## Screening crystals that contain cadmium by bulk modulus

In this exercise, the bulk modulus of 8 crystals that contain cadmium is calculated one candidate at a time, using PBE+D4 in CP2K 2026.2, until one comes within 2 GPa of 49 GPa.

Earlier calculations have already provided the mean nearest-neighbour distance for all the candidates, which are listed here.

\begin{tabular}{lrr}
\hline
candidate & structure & mean nearest-neighbour distance (Å) \\
\hline
CaCdCl4 & P2/m & 2.6788 \\
Cd4SeS3 & P-43m & 2.5690 \\
HgCdTe2 & P-4m2 & 2.8407 \\
ZnCdSe2 & R3m & 2.5120 \\
CaCdBr4 & P2/m & 2.8271 \\
Cd2SeS & P-4m2 & 2.5858 \\
CaCdI4 & P2/m & 3.0407 \\
CdS & zinc blende & 2.5517 \\
\hline
\end{tabular}

In earlier results for crystals that contain cadmium, crystals with a larger mean nearest-neighbour distance have usually had a lower bulk modulus. The search makes use of this trend.

First, CdS is calculated, giving a bulk modulus of 58 GPa. Too high. A larger mean nearest-neighbour distance should help, so CaCdCl4 is next, with a mean nearest-neighbour distance of 2.6788 Å. It gives 20 GPa. A linear estimate from the last two results suggests a mean nearest-neighbour distance of about 2.5818 Å. Among those left, Cd2SeS is nearest, with 2.5858 Å. Its result is 53 GPa. After three runs, the search stops without a match. Judging by the results so far and the rule that guided the search, the crystal we want should have a mean nearest-neighbour distance between 2.5858 Å and 2.6788 Å, but none of the untried candidates falls in that range. The closest result was that of Cd2SeS, at 53 GPa.